The aim is to identify, among 14 films that contain oxygen, one with an ionisation energy of 5.92 eV within 0.10 eV, and to this end the candidates are calculated one at a time with PBEsol in Quantum ESPRESSO.

As a starting point, the table below collects the mean nearest-neighbour distance of each candidate, as obtained in earlier calculations.

| candidate | crystal structure | film | mean nearest-neighbour distance (Å) |
|---|---|---|---|
| SrWO4(001) | I4_1/a | 8.9 Å | 1.91 |
| SrCa3O4(11-20) | R-3m | 8.6 Å | 2.31 |
| LiGaO2(100) | Pna2_1 | 5.4 Å | 1.81 |
| LiNbO3(0001) | R-3 | 4.7 Å | 1.90 |
| Ba2HfO4(001) | I4/mmm | 6.7 Å | 2.30 |
| TiGeO4(010) | Cmmm | 9.6 Å | 1.88 |
| Na2LiSbO4(11-20) | P-6m2 | 3.6 Å | 1.99 |
| CaSb2O6(11-20) | P-31m | 5.3 Å | 1.96 |
| InCuO2(11-20) | P6_3/mmc | 5.0 Å | 1.88 |
| Li2SiO3(110) | Cmc2_1 | 14.0 Å | 1.71 |
| Rh2O3(0001) | R-3c | 6.9 Å | 1.96 |
| NaLiAl2O4(010) | C2/m | 4.3 Å | 1.90 |
| KSbO2(001) | C2/c | 11.5 Å | 2.15 |
| ScAuO2(10-10) | P6_3/mmc | 8.4 Å | 2.03 |

The choice of candidates is guided by earlier results for films that contain oxygen, in which the ionisation energy is mostly lower where the mean nearest-neighbour distance is larger.

The first candidate is InCuO2(11-20), and its ionisation energy is calculated to be 4.62 eV. With the value too low, the next choice is Li2SiO3(110), which has a smaller mean nearest-neighbour distance of 1.71 Å and gives 5.86 eV. With this result, the crystal in question is identified as the one that was sought, after two runs in total.